Which of these 9 crystals of space group Imm2 has an effective hole mass of 0.146 mₑ, within 0.020 mₑ? The effective hole mass is calculated for one candidate at a time with LAK in VASP 6.6.1. The crystal structures were relaxed beforehand with PBEsol.

From earlier calculations, we already know the minimum direct gap of every candidate. The table lists them.

| candidate | minimum direct gap (eV) |
|---|---|
| SnPb2TeS2 | 0.42 |
| Al3As2P | 2.30 |
| ZnCdHgSe3 | 0.90 |
| MgZn2Te3 | 2.44 |
| MgZn2O3 | 2.20 |
| MgZn2Se3 | 2.79 |
| MgZn2S3 | 3.63 |
| AlGa2N3 | 3.38 |
| AlGa2Sb2As | 0.88 |

In earlier results for crystals of space group Imm2, the effective hole mass was mostly larger where the minimum direct gap was larger. This helps decide which candidate to try.

1. We start with MgZn2S3 and get 0.542 mₑ.
2. The result is too high. We move to MgZn2O3, whose minimum direct gap is smaller at 2.20 eV, and get 0.855 mₑ.
3. This time the minimum direct gap misled, and the result for MgZn2O3 moved away from the target. The search goes on. Since the result is too high, we turn to SnPb2TeS2, which has a smaller minimum direct gap (0.42 eV). It gives 0.100 mₑ.
4. The linear estimate is a minimum direct gap of about 0.53 eV. AlGa2Sb2As, whose minimum direct gap is 0.88 eV, comes nearest and gives 0.140 mₑ.

This is the one. No further candidates are needed.